ScInN2 (R-3m): density against biaxial strain in the (10-10) plane

Aim: find the biaxial strain in the (10-10) plane at which ScInN2 (R-3m) has a density of 6.50 g/cm³, within 0.02 g/cm³. Method: MACE-MPA-0, run in MACE. Calculations are limited to -2.4, -1.2, 0, +1.2 and +2.4 %.

A first run is made at +2.4 %. It gives 6.19 g/cm³. 0 % is tried next because the value so far is too low and stretching a crystal usually lowers its density. The result is 6.41 g/cm³. A straight line through the last two runs reaches the target at about -1.0 %. The nearest available setting, -1.2 %, gives 6.51 g/cm³. This is close enough, and the search ends.